The task: find the biaxial strain in the (11-20) plane at which MgCdSn2O6 (R3) has a band gap of 1.670 eV, give or take 0.006 eV. Calculations with PBE, run in GPAW, will answer it. Before you choose, check which settings are available. The calculations exist only for -1.5, -0.75, 0, +0.75 and +1.5 %.

As a first run, we take 0 %. This gives 1.618 eV. This value is below the target, and one point alone does not show the direction to move. A second run at +0.75 % gives 1.583 eV. Because the last step took us away from the target, the next setting is -0.75 %, on the opposite side, giving 1.648 eV. A straight line through the last two runs reaches the target at about -1.26 %. The nearest available setting is -1.5 %, which gives 1.673 eV. That is within the tolerance of the target, so the search is finished.